For Ru (hcp), the aim was to find the pressure at which the lattice parameter a came to 2.6533 Å, to within 0.0020 Å. This was done by calculations with PBEsol, using Quantum ESPRESSO 7.5. Calculations could be performed at 0, 4, 8, 12 and 16 GPa, and at these settings alone.

The first run, at 4 GPa, gave 2.6807 Å. Because pressure usually shortens the lattice parameters, and the value up to this point was too high, 12 GPa was taken as the next setting. It yielded 2.6616 Å.

A linear estimate from the last two runs placed the target near 15.5 GPa. The run was made at the nearest available setting, 16 GPa, and gave 2.6527 Å. This result met the target of 2.6533 Å within the tolerance, which ended the search after three runs.